# Finding the strain along [001] under uniaxial stress at which ReMoO6 (P4mm) reaches a target volume per atom

We want the strain along [001] under uniaxial stress at which ReMoO6 (P4mm) has a volume per atom of 13.42 Å³. A tolerance of 0.01 Å³ is allowed. The runs use PBEsol in VASP. The available settings are -1, 0, +1 and +2 %. No other values can be run.

At 0 %, the first run gives 13.50 Å³. The value so far is too high. Since stretching a crystal usually gives it more volume, the next setting is -1 %. It gives 13.43 Å³. This meets the target of 13.42 Å³. The search took two runs.